Locating a crystal with a set formation energy among crystals that contain strontium

The formation energy of 10 crystals that contain strontium is calculated one candidate at a time, with PBEsol in GPAW, until one reaches -0.5007 eV/atom within 0.1000 eV/atom. Earlier calculations give the volume per atom for each candidate, as follows.

```
candidate,volume per atom (Å³)
NaSrSb (P-62m),30.98
SrAl2Ga2 (Imm2),21.28
BaSrLaRuO6 (R3),14.99
Sr2CuWO6 (Fm-3m),12.30
Sr2TiMnO6 (P4/mmm),11.39
SrTiSi2Sn2 (Amm2),22.23
SrZrTiPbO6 (Pmm2),13.30
SrHfAl2O6 (R32),10.21
SrTiO3 (I4/m),13.90
Sr2NbBiTe6 (P-3m1),35.11
```

Within crystals that contain strontium, earlier results show volume per atom and formation energy mostly rising together, a larger volume per atom with a higher formation energy. This guides the search.

1. NaSrSb is calculated first and gives -0.8443 eV/atom.
2. The value lies below the target, so Sr2NbBiTe6 is chosen for its larger volume per atom, 35.11 Å³. It yields -0.5655 eV/atom.

The result is within the tolerance. This crystal is the one sought, found after two runs.